## Setting strain along [001] under uniaxial stress to reach a chosen uniaxial stress in LaBO3 (P2_1/m)

The aim is to find the strain along [001] under uniaxial stress at which LaBO3 (P2_1/m) attains a uniaxial stress of 0.63 GPa (tolerance 0.01 GPa). Calculations with PET-MAD-S 1.6 in UPET are used to answer this. Only the settings -2, -1, +1 and +2 % are accessible to the calculations.

The run at +1 % returns 0.60 GPa.

At this stage the result is too low. It is known that more stretching needs more tensile stress. The search therefore moves to +2 %, where the value is 0.63 GPa.

The value is sufficiently close to the target of 0.63 GPa, and the search is complete after two runs.